**Picking a crystal by its effective electron mass from crystals that contain selenium**

Among 15 crystals that contain selenium, which reaches an effective electron mass of 0.18 mₑ to within 0.02 mₑ? VASP calculations with PBEsol, one candidate at a time, will tell. Previous calculations provide the minimum direct gap for each candidate, shown in the table.

```
candidate,minimum direct gap (eV)
NaLiGa2Se4 (C222_1),1.892
SrAg2Se2 (P-3m1),0.408
Cd3Se2S (Cm),0.618
CaCu2SnSe4 (I-42m),0.312
Zn4CdSe3S2 (I-4m2),1.186
Zn2CdTe2Se (I-4m2),0.754
Cs2TiAg2Se4 (P4_2/mcm),1.587
MgCd4Se4S (Imm2),0.831
Mg4Te2SeS (Pm),1.559
GeSnSe4 (I-4),1.143
SiSe2 (P4_12_12),2.029
AlGaAg2Se4 (I-4),0.649
LiSe2C (P2_1/c),0.795
Cs6ZnSnSe6 (Cm),1.493
NaBiSe2 (R-3m),1.219
```

Guide for the choice: in earlier results for crystals that contain selenium, the effective electron mass was mostly larger where the minimum direct gap was larger. First run: SrAg2Se2, giving 0.07 mₑ. The value falls short of the target, so the next candidate has a larger minimum direct gap. AlGaAg2Se4, at 0.649 eV, gives 0.09 mₑ. From the last two results, a linear estimate puts the target near a minimum direct gap of 1.734 eV. The next candidate is therefore Cs2TiAg2Se4, with 1.587 eV. It gives 0.89 mₑ. A straight line through the last two results puts the target at a minimum direct gap of about 0.755 eV. Nearest among the rest is Zn2CdTe2Se (0.754 eV), which gives 0.07 mₑ. A straight line through the last two results gives a target minimum direct gap of about 0.866 eV. MgCd4Se4S, at 0.831 eV, is the closest one left and yields 0.09 mₑ. Too low, so next comes a crystal with a larger minimum direct gap: GeSnSe4, at 1.143 eV. It gives 0.19 mₑ. The crystal fits the target 0.18 mₑ. The search is finished.